**Selecting, from crystals of space group Pm-3m that contain selenium, a crystal of given bulk modulus**

Which of 10 crystals of space group Pm-3m that contain selenium has a bulk modulus of 50.44 GPa, within a tolerance of 0.50 GPa? To answer this, the bulk modulus of individual candidates is calculated in turn with PET-MAD-S 1.6 in UPET.

For each candidate, the mean nearest-neighbour distance has been determined in previous calculations, as summarised in the table below.

| candidate | mean nearest-neighbour distance (Å) |
|---|---|
| Ca3GeSe4 | 2.9438 |
| Ca4Te3Se | 3.1424 |
| In4SeS3 | 2.8505 |
| Ba3GeSe4 | 3.2291 |
| Sr3GeSe4 | 3.0759 |
| GePb3Se4 | 3.0390 |
| In4Se3S | 2.9074 |
| Sn3PbSe4 | 3.0362 |
| SnPb3SeS3 | 3.0010 |
| Lu4SeS3 | 2.7169 |

As earlier results for crystals of space group Pm-3m that contain selenium show, those with a larger mean nearest-neighbour distance mostly have a lower bulk modulus, and this relationship informs the order in which candidates are examined. For Sr3GeSe4, the first crystal considered, the bulk modulus comes out as 48.18 GPa. Since the result falls short of the target, the next candidate is chosen with a smaller mean nearest-neighbour distance. This is GePb3Se4, with a mean nearest-neighbour distance of 3.0390 Å, and its calculation yields 50.46 GPa. This crystal is therefore the one that was sought, and the search ends after two runs.